### A target Debye temperature among crystals of two elements

Target: a Debye temperature of 481 K, within 10 K, among 12 crystals of two elements. Each candidate is calculated with SevenNet-l3i5+D3(BJ) in SevenNet 0.13.0, one after the other.

Earlier calculations provide the mean nearest-neighbour distance for the candidates as follows.

| candidate | mean nearest-neighbour distance (Å) |
|---|---|
| ZrO2 (P4_2/nmc) | 2.10 |
| Mg3As2 (P-3m1) | 2.65 |
| SiO2 (P3_221) | 1.62 |
| SiO2 (rutile) | 1.77 |
| AlAs (zinc blende) | 2.46 |
| AlAs (wurtzite) | 2.45 |
| SrO (rock salt) | 2.58 |
| HfO2 (Pca2_1) | 2.07 |
| SrS (rock salt) | 2.99 |
| ZnO (zinc blende) | 1.99 |
| GaN (zinc blende) | 1.96 |
| ZnO (wurtzite) | 1.99 |

Among crystals of two elements, a larger mean nearest-neighbour distance mostly goes with a lower Debye temperature, according to earlier results. This guides the choice of candidates.

The search starts with AlAs (wurtzite), which gives 333 K. With the value too low, ZrO2 follows, with a smaller mean nearest-neighbour distance of 2.10 Å. It yields 478 K. The search ends with ZrO2, whose result of 478 K meets the target.